## Which share of Cd replaced by Mg gives the target Poisson's ratio for CdS (zinc blende)

To find out which share of Cd replaced by Mg brought the Poisson's ratio of CdS (zinc blende) to 0.3450 (within 0.0008), I did a series of calculations in the unnamed plane-wave code with HSE06. Only the settings 0, 25, 50, 75 and 100 % were available for runs, so I could not check anything in between.

I started at 25 %, which gave 0.3530.

Too high, and one point was not enough to know the direction. A second run at 75 % gave 0.3455.

This was within tolerance. The run at 75 % gave 0.3455, close enough to 0.3450, and the search took two runs.